Among 15 crystals that contain nickel, we look for a density of 5.7 g/cm³. A deviation of up to 0.3 g/cm³ is accepted. Candidates are calculated one by one with r2SCAN, using the unnamed code.

The table below gives the mean atomic mass of all candidates. These values are known beforehand.

```
candidate          structure  mean atomic mass (u)
NiPtGe2               P2_1/c                 99.76
NiPd2Si6              I4/mmm                 48.89
Al3Ni                   Pmmm                 34.91
Mn4Al4Co3NiSi4         P-43m                 42.22
HfNiGe          half-Heusler                103.27
NbNi4P2             P4_2/mnm                 55.66
Al6Ni2CuPt              P3m1                 53.79
Al2NiPt5              I4/mmm                136.01
Ni6Pb2B                P-62m                 86.37
InNi2As               Pmn2_1                 76.78
In2NiCu                 C2/m                 87.97
Ni3Ag3Sn2               Pmm2                 92.14
Sr2NiMoO6               I4/m                 42.59
CsNiCl3             P6_3/mmc                 59.59
BaSrNi6O8               Immm                 44.07
```

For crystals that contain nickel, a higher mean atomic mass mostly means a higher density. We use this to choose the next candidate. The first candidate is Al6Ni2CuPt. Its density comes out at 6.2 g/cm³. Too high. We move to a lower mean atomic mass and pick NiPd2Si6, whose mean atomic mass is 48.89 u. This gives 5.4 g/cm³. So this is the crystal we were looking for.